For N (Pa-3), the strain along [110] under uniaxial stress is sought that gives a minimum direct gap of 15.035 eV to within 0.008 eV. Each setting is evaluated with DD-RSH-CAM in VASP. The calculations start from structures previously relaxed with rev-vdW-DF2. Runs can be carried out at -3.6, -2.4, -1.2 and 0 %, and at no other settings.

At 0 %, the initial calculation yields 15.151 eV. Because the opening run at the extreme end of the range already produced a value above the target, the search could move in one direction only. At -1.2 % the result was 15.103 eV. According to a linear estimate from the last two runs, the target lies at about -2.9 %. A run at the nearest available setting, -2.4 %, gives 15.031 eV. That value is acceptable, and the search is complete.